The aim is to find which of 16 point defects in crystals that contain silicon has a defect formation energy of 3.409 eV, within 0.100 eV. The defect formation energy is calculated with PET-OMat-S in UPET, one candidate at a time. From earlier calculations, the maximum shift of a host atom is known for every candidate. The values are shown below.

```
candidate   crystal structure                                                      defect  max. shift of a host atom (Å)
Si4Ge3C                   R3m                  Si vacancy (site 1 of 4), cell of 31 atoms                            0.3
WSiGe                    I4mm                          Ge-on-W antisite, cell of 27 atoms                            0.1
Si3Ge5                     Cm          Si-on-Ge antisite (site 4 of 10), cell of 32 atoms                            0.0
SiGeO4                   Cmmm                         Ge-on-Si antisite, cell of 48 atoms                            0.1
ZrHfCu2Si4               P4mm                  Si vacancy (site 3 of 3), cell of 31 atoms                            0.1
Zn3Ni2Si                Fd-3m                                Ni vacancy, cell of 23 atoms                            0.1
Pt2SiGe                    Pm           Ge-on-Si antisite (site 4 of 4), cell of 32 atoms                            0.1
TiSi3C4                   R3m                           Cu interstitial, cell of 33 atoms                            0.1
SiGe2Sn3N8               Imm2                         Sn-on-Ge antisite, cell of 28 atoms                            0.1
Sc2Pt3Si2                Pbam                           Si interstitial, cell of 29 atoms                            0.4
Si3GeSn2C4                R3m                           Kr interstitial, cell of 31 atoms                            1.5
Si4GeSn3                P-43m                         Si-on-Ge antisite, cell of 32 atoms                            0.1
Si3Ge                   P-4m2                                Ge vacancy, cell of 63 atoms                            0.5
YPt2Si2                P4/nmm                  Pt vacancy (5-fold site), cell of 29 atoms                            0.3
Co3IrSi4                   R3  Si vacancy (next to 6 Co, 1 Ir and 6 Si), cell of 31 atoms                            0.1
MgSiP2                  I-42d                          Si-on-P antisite, cell of 32 atoms                            0.1
```

Earlier results for point defects in crystals that contain silicon show that those with a larger maximum shift of a host atom mostly have a higher defect formation energy. This guides the choice of candidates.

1. Starting with the Si-on-P antisite in MgSiP2, the search obtains a defect formation energy of 1.952 eV.
2. This is too low, so the next candidate should have a larger maximum shift of a host atom: the Si interstitial in Sc2Pt3Si2, with 0.4 Å. It gives 2.690 eV.
3. The value falls short of the target. The next choice is the Ge vacancy in Si3Ge, which has a larger maximum shift of a host atom of 0.5 Å, and the calculation gives 3.426 eV.

Since this result is within the tolerance of the target value, the search among the candidates is complete.